Which of 8 films with (100) faces has an ionisation energy of 5.105 eV, within 0.090 eV? Candidates are calculated one by one with LDA in CP2K. These calculations used structures already relaxed with PBE.

For each candidate, earlier calculations have already given the band gap:

```
candidate         crystal structure    film  band gap (eV)
Ga2O3(100)                     C2/m  18.2 Å           1.80
GaAlAs2(100)                     C2  14.2 Å           0.87
Al2GaIn2Sb5(100)               Imm2   4.5 Å           1.17
GaAlN2(100)                  Pmn2_1   6.3 Å           2.19
YCrO3(100)                     Pnma  11.2 Å           0.37
TiO2(100)                  P4_2/mnm   4.6 Å           3.07
ZrSO(100)                    P4/nmm  19.9 Å           1.06
Ga5AsP4(100)                   Imm2   5.9 Å           0.39
```

In earlier results on films with (100) faces, band gaps and ionisation energies mostly rise together: a larger band gap, a higher ionisation energy. That guides the choice.

The first candidate is GaAlN2(100). Its ionisation energy comes out as 6.149 eV.

The last result is above the target, so the search moves to a smaller band gap. Al2GaIn2Sb5(100), with 1.17 eV, gives 5.158 eV.

Done in two runs: this crystal is the one that was looked for.